At which strain along [010] under uniaxial stress does the volume per atom of Hg2Pb2Te3Se (Cm) reach 36.730 Å³, within 0.020 Å³? Calculations with PBE in CP2K are used to answer this question. Within this study, a crystal can be computed at -1.2, 0, +1.2 and +2.4 % only.

A first calculation at 0 % yields 36.573 Å³. It is well established that stretching a crystal usually gives it more volume. As the current result was too low, the setting +2.4 % was the sensible next choice, and it returned 36.867 Å³. A straight line through the last two runs reaches the target at about +1.3 %. The nearest available setting is +1.2 %, which gives 36.731 Å³. That is close enough to the target of 36.730 Å³, so the search stops after three runs.

The table below lists every run described above, in the order in which the runs were carried out.

```
strain (%)  volume per atom (Å³)
0                         36.573
2.4                       36.867
1.2                       36.731
```